This section follows a search for the thickness of a film with (100) faces that gives HfVSi (P4/nmm) a density of states near the Fermi level of 0.93 states/eV per atom, within 0.02 states/eV per atom, the density of states near the Fermi level being calculated with PBEsol in GPAW 26.7.0. The calculations, however, can be carried out only at the settings 3.6, 5.4, 7.2 and 9.1 Å, and the answer must therefore be sought among these values.

Starting at 9.1 Å, one obtains 0.85 states/eV per atom. Since the first run used a boundary setting and fell short of the target, there was no choice about the direction in which to proceed. The following run, with 5.4 Å, gave 1.03 states/eV per atom. The target thus lies between the results at 5.4 Å and 9.1 Å, so the next run is made at 7.2 Å, between the two. It gives 0.93 states/eV per atom. That is close enough to 0.93 states/eV per atom, so no further run is needed.